## Searching crystals of space group Pmc2_1 for a wanted shear modulus

Question: which of 10 crystals of space group Pmc2_1 reaches a shear modulus of 9 GPa, to within 2 GPa? Candidates are run one after another with SevenNet-l3i5 in SevenNet 0.13.0. Earlier calculations give the volume per atom of each candidate, listed below.

| candidate | volume per atom (Å³) |
|---|---|
| ZnCuTe2 | 27.4 |
| ZnCuSe2 | 22.1 |
| Cu2IBr | 25.7 |
| WMoN2 | 10.4 |
| ScTaSiGe | 17.0 |
| Ni3PdSi4 | 13.0 |
| TaIr2MoSi2 | 14.7 |
| NiPdSn2 | 18.5 |
| Ni2SiGe | 12.8 |
| Pd4SiGe | 15.0 |

Among crystals of space group Pmc2_1, a larger volume per atom has mostly gone with a lower shear modulus in earlier results, and the search uses that as a guide.

1. We start with WMoN2, which gives 108 GPa.
2. Since that is too high, we pick Cu2IBr, whose volume per atom is larger at 25.7 Å³. Its result is 11 GPa.

That matches the target of 9 GPa, so the search ends here.